Target: a formation energy of -0.203 eV/atom, within 0.020 eV/atom, for one of 12 crystals that contain silver. Calculations are done one at a time with r2SCAN+SOC in the unnamed plane-wave code.

Listed here: volume per atom for every candidate, taken from earlier calculations.

| candidate | structure | volume per atom (Å³) |
|---|---|---|
| AgPt5 | P4/mmm | 15.58 |
| CuAg5Sn6 | R-3 | 22.41 |
| CdAg2SiTe4 | I-42m | 31.59 |
| TaAg4 | I4/m | 17.10 |
| Al5Ag | Pmmm | 16.22 |
| La2CuAg | P4/mmm | 25.89 |
| Ag3Pd | Cu3Au type | 16.58 |
| Zr4Ti4CuAg3 | I4mm | 18.69 |
| In2AgBiSe2 | I-4m2 | 31.47 |
| In2AgAuS4 | I-4 | 24.29 |
| CuAg3 | Cu3Au type | 15.86 |
| Zr4Ti4Ag3Hg | I4mm | 19.35 |

Choice of candidate uses a trend from earlier results: among crystals that contain silver, those with a larger volume per atom mostly have a lower formation energy.

Starting with CuAg3, the formation energy comes out at 0.087 eV/atom. The result is above target. Next comes CuAg5Sn6, whose volume per atom is larger at 22.41 Å³, and it gives 0.095 eV/atom. CuAg5Sn6 does not fit the trend and moves the value away from the target. The volume per atom cannot be the whole story. Since the value is too high, a crystal with a larger volume per atom is chosen next. This is In2AgBiSe2, with 31.47 Å³, and it gives -0.321 eV/atom. The result is below target. Next comes La2CuAg, whose volume per atom is smaller at 25.89 Å³, and it gives -0.191 eV/atom. This crystal fits the target, and the search ends after four runs.